At what strain along [100] under uniaxial stress does the volume per atom of HfTiO4 (P2_1) reach 10.603 Å³, to within 0.006 Å³? We answer this with calculations using PET-MAD-S 1.6+D3(BJ) in UPET. Runs are available at -1, -0.5, 0, +0.5 and +1 % only, so the answer must be sought among these settings.

A first calculation at 0 % yields 10.542 Å³.

As the current value is too low and stretching a crystal usually gives it more volume, the search moves to +0.5 %. This gives 10.572 Å³.

The straight line through the last pair of points crosses the target at about +1.02 %, so the next run is at +1 %, the nearest setting. It yields 10.600 Å³.

This is within the tolerance, so the search stops here.